For CsPbI3 (Pnma) we seek the share of Pb replaced by Sn that brings its formation energy to -1.114 eV/atom, allowing a tolerance of 0.004 eV/atom. The calculations are run with PET-OMat-S in UPET. Runs are available at 0, 25, 50, 75 and 100 % only, so the answer must be sought among these settings.

Starting at 25 %, the result is -1.156 eV/atom. This is too low, and a single run cannot tell us which way to go, so a second run is made at 50 %. It gives -1.135 eV/atom. From a linear estimate, about 75 % should hit the target. The closest available setting is 75 %, and its result is -1.114 eV/atom. The run at 75 %, giving -1.114 eV/atom, satisfies the condition, and the search ends after three runs.